Finding the thickness of a film with (11-20) faces that gives AlAs (wurtzite) a chosen mean nearest-neighbour distance

My aim was to find the thickness of a film with (11-20) faces for which the mean nearest-neighbour distance of AlAs (wurtzite) comes to 2.4331 Å with an accuracy of 0.0006 Å. I did this with r2SCAN in VASP. Only 6, 10, 14 and 18 Å could be used as settings in my runs.

For a starting point I chose 10 Å. This gave 2.4287 Å. The first result was too low. To see which direction would bring it up, I also calculated at 14 Å and got 2.4330 Å. Because this result is within the tolerance of the target, I did not need any further runs.